For Mn3Sn (P6_3/mmc), the biaxial strain in the (0001) plane giving a volume per atom of 14.024 Å³ (within 0.030 Å³) is determined by MACE-MPA-0 calculations in MACE. Only the settings -1, -0.5, 0, +0.5 and +1 % are accessible to the calculations.

We start at 0 % and obtain 13.906 Å³. The result so far is too low. The search continues on the side indicated by the fact that stretching a crystal usually gives it more volume, with +0.5 % giving 14.035 Å³.

With the target of 14.024 Å³ met within tolerance, no further run is needed. The search took two runs. An interpolation between runs gives about +0.457 % for exactly 14.024 Å³.